For HfTi2CN2 (P3m1), the volume per atom depends on the biaxial strain in the (0001) plane. Runs with PBE in VASP 6.6.1 find the biaxial strain in the (0001) plane that gives 10.71 Å³, within 0.02 Å³. Runs are possible only at -1, 0, +1 and +2 %.

First run at 0 %. Result: 10.57 Å³. The value so far is too low. Since stretching a crystal usually gives it more volume, the next setting is +2 %. It gives 10.86 Å³. A linear estimate from the last two runs gives about +1.0 %. The run is made at +1 %, the nearest setting. Result: 10.71 Å³. This is within the tolerance. The search ends.